Among 10 crystals that contain sulfur, one with a volume per atom of 17.8 Å³ is sought, within 0.6 Å³. The volume per atom comes from PBE runs in SIESTA 5.4.2, one candidate after the other.

Each candidate's mean atomic mass, known beforehand, is given below.

```
candidate          mean atomic mass (u)
ZnAg2PbS4 (I-42m)                 77.07
Zn3CS (P3m1)                      48.04
PtRuS4 (Cmmm)                     70.73
SnPb6S7 (R-3m)                   113.31
HfMoS4 (P-4m2)                    67.11
Cd4Te3S (Pm)                     108.06
BaCaW2S6 (P4/mmm)                 73.74
FeCo8S8 (Fm-3m)                   46.11
Nb2Mo2SeS5 (Pm)                   61.70
Hg5TeSeS3 (R3m)                  130.57
```

In earlier results for crystals that contain sulfur, mean atomic mass and volume per atom mostly rise together. A candidate with a higher mean atomic mass is therefore expected to have a larger volume per atom.

The first candidate is Hg5TeSeS3, with a volume per atom of 29.7 Å³.

Too high. Next comes ZnAg2PbS4, with a lower mean atomic mass of 77.07 u. Result: 24.9 Å³.

The result exceeds the target, so a crystal with a lower mean atomic mass follows. FeCo8S8, with 46.11 u, gives 13.7 Å³.

By a straight line through the two latest results, the target lies near a mean atomic mass of 57.44 u. Nb2Mo2SeS5, at 61.70 u, is nearest and gives 17.8 Å³.

This crystal meets the target of 17.8 Å³, and the search ends after four runs.